Screening crystals of space group I-43d by shear modulus

Among 9 crystals of space group I-43d, the aim was to find one whose shear modulus is 14.5 GPa, give or take 2.0 GPa. Each candidate was calculated in turn with PET-OMat-S, using UPET.

From earlier calculations, the volume per atom of each candidate is as follows:

```
candidate  volume per atom (Å³)
Sn3N4                      15.3
Hf3P4                      17.2
Sr4P3                      28.7
Si3N4                       9.8
Hf3As4                     19.3
Sr4Sn3                     36.9
Sr4As3                     30.8
Sr4Pb3                     38.4
Si3Sb4                     27.6
```

Earlier results for crystals of space group I-43d show that those with a larger volume per atom mostly have a lower shear modulus, and I used that to guide the choice. The first candidate was Si3N4, with a shear modulus of 162.3 GPa. Too high, so I moved to a crystal with a larger volume per atom, namely Sr4Pb3 (38.4 Å³), which gave 5.8 GPa. Drawing a straight line through the two latest results gives about 36.8 Å³ for the volume per atom. Sr4Sn3, at 36.9 Å³, is the nearest of the remaining crystals, and its result was 12.7 GPa. So this is the crystal in question, and the search ended after three runs.